## Selecting one of the crystals that contain titanium by its minimum direct gap

This experiment searches 10 crystals that contain titanium for a minimum direct gap of 0.248 eV, with a tolerance of 0.060 eV. The minimum direct gap of each candidate is obtained separately with PBE in the unnamed code. Earlier calculations give the following values of mean nearest-neighbour distance for the candidates.

| candidate | structure | mean nearest-neighbour distance (Å) |
|---|---|---|
| TiO2 | C222_1 | 1.8173 |
| KLaTi2O6 | Pmm2 | 2.0602 |
| HfTi2SnO8 | P2 | 1.9626 |
| NaLaTi2O6 | P4/mmm | 2.0966 |
| Ba4ZrHfTi2O12 | Amm2 | 2.1490 |
| PbTiO3 | cubic perovskite | 2.1475 |
| TiO2 | rutile | 1.9580 |
| NaSr2LaTi4O12 | P-42m | 2.0902 |
| Sr2TiSnO6 | Pmm2 | 2.1039 |
| TiGe | zinc blende | 2.5314 |

For crystals that contain titanium, previous results show that the minimum direct gap is mostly smaller where the mean nearest-neighbour distance is larger. The next candidate is chosen with this in mind.

Candidate 1: Ba4ZrHfTi2O12. Result: 2.420 eV.

Too high. Moving to a larger mean nearest-neighbour distance, the search takes TiGe, whose mean nearest-neighbour distance is 2.5314 Å, and obtains 0.246 eV.

That identifies the crystal in question, and the search stops here.